**Finding the pressure that gives FeC5O5 (C2/c) a chosen lattice parameter c**

For FeC5O5 (C2/c), we search for the pressure that gives a lattice parameter c of 8.5199 Å within 0.0300 Å. The calculations use rVV10 in the unnamed code. Calculations are possible at 0, 1.5, 3 and 4.5 GPa and at no intermediate or further settings.

A first calculation at 0 GPa gives 9.1073 Å. The value so far is too high. Since pressure usually shortens the lattice parameters, the next run moves to 1.5 GPa, which gives 8.8011 Å. A linear estimate from the last two runs places the target near 2.9 GPa. We run at 3 GPa, the closest setting available, and obtain 8.6371 Å. A straight line through the last two runs reaches the target at about 4.1 GPa. The nearest available setting is 4.5 GPa, and it gives 8.5305 Å. This is close enough to the target of 8.5199 Å, which ends the search after four runs.

All runs discussed above appear below, listed in the order in which they ran.

```
pressure (GPa),c (Å)
0,9.1073
1.5,8.8011
3,8.6371
4.5,8.5305
```